Which of 14 crystals of space group Pmm2 reaches a maximum zone-centre phonon frequency without LO shift of 415.75 cm⁻¹? A deviation of up to 20.00 cm⁻¹ is accepted. The candidates are calculated one after the other, using PBEsol in VASP.

Earlier calculations give the mean nearest-neighbour distance for every candidate. The table lists them.

| candidate | mean nearest-neighbour distance (Å) |
|---|---|
| AlBSbAs | 2.286 |
| Al4SbP2N | 2.180 |
| KScTi2O6 | 1.947 |
| Si3PbC4 | 1.927 |
| Hg4SeS3 | 2.563 |
| BeCd2HgSe4 | 2.438 |
| CaMgAsBr | 2.672 |
| Na2ZnGeO4 | 2.031 |
| Na2TaNbO6 | 2.062 |
| Ta2WMoC4 | 2.209 |
| BeCdSeS | 2.274 |
| ZrTiSn2O6 | 1.998 |
| KYSO | 2.402 |
| MnCoNiPd | 2.461 |

Guide for the search: earlier results for crystals of space group Pmm2. In these, the maximum zone-centre phonon frequency without LO shift is mostly lower where the mean nearest-neighbour distance is larger. Run 1: Ta2WMoC4. Result: 648.34 cm⁻¹. The last result is too high. A crystal with a larger mean nearest-neighbour distance is next. This is MnCoNiPd, with a mean nearest-neighbour distance of 2.461 Å. It gives 258.28 cm⁻¹. A straight line through the last two results puts the target at a mean nearest-neighbour distance of about 2.359 Å. Among those left, KYSO comes nearest, at 2.402 Å. It gives 424.54 cm⁻¹. The condition is fulfilled by this crystal. No further candidates are examined.